For In3CuAg2Au9 (P3m1), I searched for the pressure that sets its lattice parameter a to 4.594 Å, within 0.006 Å, using PBE in Quantum ESPRESSO 7.5. I could only run the calculations at 0, 2, 4, 6 and 8 GPa, so the answer has to come from those settings.

At 4 GPa, the result is 4.536 Å. So far the value was too low. It is well established that pressure usually shortens the lattice parameters, so the next setting to try was 0 GPa, and it gave 4.597 Å. This falls within the tolerance, and I stopped there.